There are 11 candidates, all of them crystals that contain caesium. We want one with a volume per atom of 45.44 Å³, accurate to 1.00 Å³. The calculations use SevenNet-0, run in SevenNet. For all candidates, the mean atomic mass is known in advance. The values are as follows.

| candidate | mean atomic mass (u) |
|---|---|
| CsTlSnF6 (P3m1) | 63.3 |
| CsKNClO8 (I-4m2) | 29.1 |
| CsGaSe3 (P2_1/c) | 87.9 |
| CsPbI3 (Pnma) | 144.2 |
| CsMgBr3 (R-3m) | 79.4 |
| Cs2LiLaCl6 (Fm-3m) | 62.4 |
| Cs6Br4O (R-3c) | 103.0 |
| Cs2InCuBr6 (Fm-3m) | 92.4 |
| CsRbSnCl6 (F-43m) | 61.1 |
| Cs2InAgBr6 (Fm-3m) | 96.8 |
| CsSbO3 (cubic perovskite) | 60.5 |

We can use a trend found in earlier results for crystals that contain caesium. In these crystals, the volume per atom is mostly larger where the mean atomic mass is higher. That guides our choice.

First we take Cs2InAgBr6. Its volume per atom is 35.43 Å³. The last result lies below the target. We pick CsPbI3, since its mean atomic mass of 144.2 u is higher. Its result is 49.44 Å³. The result exceeds the target. The next candidate should have a lower mean atomic mass. We take Cs6Br4O, whose mean atomic mass is 103.0 u, and obtain 45.62 Å³. The value matches the target within the tolerance. This crystal is the one sought, found after three runs.